**Band gap among crystals that contain indium**

The question here is which of 11 crystals that contain indium reaches a band gap of 0.832 eV, give or take 0.100 eV. We calculated the band gap one candidate at a time, using LAK in VASP. The structures we used were relaxed beforehand with a different method, PBEsol. For every candidate the mean atomic mass is already known, and we list it here.

```
candidate   structure  mean atomic mass (u)
In2O            Pn-3m                    82
Y2InPdSi4      P4/mmm                    64
Y2ScInO6           R3                    43
LiIn2Ir       Heusler                   107
AlIn4As3N2         C2                    74
Y6ScInN8         P2/m                    50
ZrInCdNi2        Cmmm                    87
AlIn2SbN2        P3m1                    68
Sc3InN4        P4/mmm                    38
In5Cl9           R-3c                    64
GaInN2            R3m                    53
```

Previous results for crystals that contain indium suggest that the mean atomic mass and the band gap tend to move in opposite directions: a higher mean atomic mass mostly means a smaller band gap. We let this guide our choice.

1. The first candidate is Y6ScInN8, and its band gap comes out as 1.078 eV.
2. Since this is too high, the next candidate should have a higher mean atomic mass. We chose GaInN2 (53 u) and got 0.880 eV.

Since this is within the tolerance of the target, we can stop here.